### A crystal with the wanted formation energy among crystals that contain carbon

Which of 13 crystals that contain carbon reaches a formation energy of -0.5878 eV/atom, within 0.0700 eV/atom? We compute candidates one by one using PBEsol in Quantum ESPRESSO. Below, the table gives each candidate with its volume per atom from earlier calculations.

```
candidate    structure  volume per atom (Å³)
Hf3WC4           Pm-3m                 11.61
ZrTa3C4          Pm-3m                 11.30
NbSiC2          P6_3mc                 12.16
Si2CO6              C2                 10.28
Ta3W2C5           C2/m                 10.66
Si3Sn4C           P3m1                 24.18
Li6TeC           P-6m2                 15.02
Hf2NbCN2          Imm2                 11.36
ZrVC2             R-3m                 10.64
VAlC2           P6_3mc                 11.50
Ta3MoC4          Pm-3m                 10.74
La3Mn3Al2C2      P-4m2                 19.14
Nb5V2C3N4         Imm2                 10.18
```

Within crystals that contain carbon, earlier results show that a larger volume per atom mostly means a higher formation energy. The search relies on this rule for these crystals only.

We start with Ta3MoC4 and get -0.4895 eV/atom.

Above target, so a smaller volume per atom is next: Nb5V2C3N4 (10.18 Å³) gives -0.9217 eV/atom.

That is too low, so we move to a crystal with a larger volume per atom: Ta3W2C5, at 10.66 Å³. It gives -0.3354 eV/atom.

Since the value is too high, we try Si2CO6, which has a smaller volume per atom (10.28 Å³). Result: -2.2089 eV/atom.

The result lies below the target. Next is ZrVC2, whose volume per atom is larger (10.64 Å³), and it yields -0.6350 eV/atom.

This crystal is the one the search looks for, so it stops here.